Goal of this workflow: a volume per atom of 15.365 Å³ (within 0.040 Å³) for GeC (P6_3/mmc), reached by adjusting the pressure. Each run is a rev-vdW-DF2 calculation in Quantum ESPRESSO. Only the following settings are available for runs: 0, 0.5, 1, 1.5 and 2 GPa.

The first run, at 0 GPa, gives 16.067 Å³.

The current result is too high. It is known that pressure lowers the volume per atom, so the search continues with 1 GPa. This gives 15.564 Å³.

From the last two runs, a linear estimate lands at about 1.40 GPa. The closest setting we have is 1.5 GPa. There the value is 15.362 Å³.

The result falls within the tolerance, which completes the search.

Every run so far appears in the table below, in the order in which it was made.

```
pressure (GPa)  volume per atom (Å³)
0                             16.067
1                             15.564
1.5                           15.362
```